The task is to find a pressure for SrTiO3 (cubic perovskite). At that pressure, the volume per atom should be 12.05 Å³, within 0.02 Å³. Calculations with PET-OMat-S in UPET 0.3.1 answer this. The settings at which a calculation may be performed are restricted to 0, 1.5, 3, 4.5 and 6 GPa.

The first run is at 0 GPa. It gives 12.26 Å³. So far the result was too high. It is known that pressure lowers the volume per atom. That pointed to 3 GPa as the next setting. The run gave 12.05 Å³. This result is within the tolerance. In total the search used two runs.